This search goes through 11 films that contain vanadium to find a density of states near the Fermi level of 0.542 states/eV per atom, within 0.030 states/eV per atom. We calculate the density of states near the Fermi level with PBEsol in GPAW 26.7.0 for one crystal at a time. Earlier calculations give the mean nearest-neighbour distance of each candidate, as the following table lists.

| candidate | crystal structure | film | mean nearest-neighbour distance (Å) |
|---|---|---|---|
| ScVGe4(110) | F222 | 8.7 Å | 2.548 |
| HfVIr6(111) | – | 9 Å, V at the surface | 2.606 |
| VWMo3C5(010) | – | 14 Å, V at the surface | 2.119 |
| TiVSi2Ge2(100) | C2 | 6.2 Å | 2.509 |
| HfVSi(100) | P4/nmm | 5.4 Å | 2.551 |
| V3B2(100) | P4/mbm | 5.7 Å | 2.019 |
| Ti3VSi2(100) | – | 10 Å, V at the surface | 2.361 |
| Ta2VW3(010) | Cmmm | 9.0 Å | 2.674 |
| NbVC(010) | P2_1/m | 4.5 Å | 2.020 |
| VGaC2(11-20) | P3m1 | 5.1 Å | 1.876 |
| VFe(110) | CsCl type | 6.0 Å | 2.399 |

The choice follows a trend from earlier results for films that contain vanadium: those with a larger mean nearest-neighbour distance mostly have a higher density of states near the Fermi level.

Starting with HfVSi(100), we find a density of states near the Fermi level of 1.026 states/eV per atom. The result lies above the target. We therefore turn to V3B2(100), whose mean nearest-neighbour distance of 2.019 Å is smaller, and obtain 0.910 states/eV per atom. Too high, so we pick a crystal with a smaller mean nearest-neighbour distance, namely VGaC2(11-20) at 1.876 Å. It yields 0.317 states/eV per atom. The results collected so far and the rule behind the search point to a mean nearest-neighbour distance between 1.876 Å and 2.019 Å. The untried candidates do not reach into this window, so the search closes without a find. Of the crystals computed, VGaC2(11-20) comes closest, with 0.317 states/eV per atom.